### Finding the share of Ga replaced by Al that gives GaN (P4_2/mnm) a chosen lattice parameter c

For GaN (P4_2/mnm), we look for the share of Ga replaced by Al at which the lattice parameter c comes to 3.1301 Å, within 0.0040 Å. Each run is a calculation with PBEsol in VASP 6.6.1. Calculations are available only at the following settings: 0, 25, 50, 75 and 100 %.

Our starting point is 100 %, which gives 3.1089 Å. Since the first run already sat at one end of the range of settings and its value was too low, the remaining candidates all lie on one side of it. Of these, 75 % comes next, and it gives 3.1277 Å. With this, the target of 3.1301 Å is met within the tolerance, and the search is complete.